**Screening of films with (11-20) faces for a target surface energy**

Sought: which of 14 films with (11-20) faces has a surface energy of 1.067 J/m², within 0.080 J/m². The surface energy is calculated with PBEsol in VASP, one candidate at a time.

Earlier calculations give the following values of mean nearest-neighbour distance for the candidates.

| candidate | crystal structure | film | mean nearest-neighbour distance (Å) |
|---|---|---|---|
| Ga2AuBi3(11-20) | P6/mmm | 8.2 Å | 2.867 |
| ZnSiN2(11-20) | P3m1 | 6.1 Å | 1.754 |
| Al3GaSb4(11-20) | R3m | 6.5 Å | 2.662 |
| HgSe(11-20) | wurtzite | 6.5 Å | 2.603 |
| ScB2(11-20) | P6/mmm | 10.9 Å | 1.979 |
| NbSi3C4(11-20) | R3m | 6.3 Å | 1.844 |
| ZnSnN2(11-20) | P-6m2 | 7.3 Å | 2.047 |
| Ag3Au(11-20) | R-3m | 8.6 Å | 2.794 |
| HfN(11-20) | wurtzite | 8.6 Å | 2.060 |
| AlGa2SbP2(11-20) | P3m1 | 4.0 Å | 2.347 |
| ZnCdHgS3(11-20) | P3m1 | 4.0 Å | 2.352 |
| Al3Ga2As5(11-20) | R3m | 4.0 Å | 2.398 |
| CrAgS2(11-20) | R3m | 3.5 Å | 2.297 |
| In3SbAsP(11-20) | P3m1 | 4.4 Å | 2.582 |

Earlier results for films with (11-20) faces show that those with a larger mean nearest-neighbour distance mostly have a lower surface energy. This was used to guide the choice.

1. First candidate: ScB2(11-20). Result: 3.243 J/m².
2. The value lies above the target. A larger mean nearest-neighbour distance is therefore sought, and Ga2AuBi3(11-20), at 2.867 Å, gives 0.373 J/m².
3. A linear estimate from the last two results places the target near a mean nearest-neighbour distance of 2.652 Å. The closest remaining candidate, Al3GaSb4(11-20) at 2.662 Å, gives 0.638 J/m².
4. A straight line through the last two points meets the target at a mean nearest-neighbour distance of about 2.330 Å. AlGa2SbP2(11-20) is taken as nearest, at 2.347 Å, and gives 0.556 J/m².
5. Contrary to the rule of thumb, the value for AlGa2SbP2(11-20) lies further from the target. Evidently more than the mean nearest-neighbour distance matters. The search proceeds. Since the last value falls short of the target, a candidate with a smaller mean nearest-neighbour distance is chosen. ZnSnN2(11-20) (2.047 Å) gives 1.030 J/m².

This crystal matches the target, so the search is stopped. Total: five runs.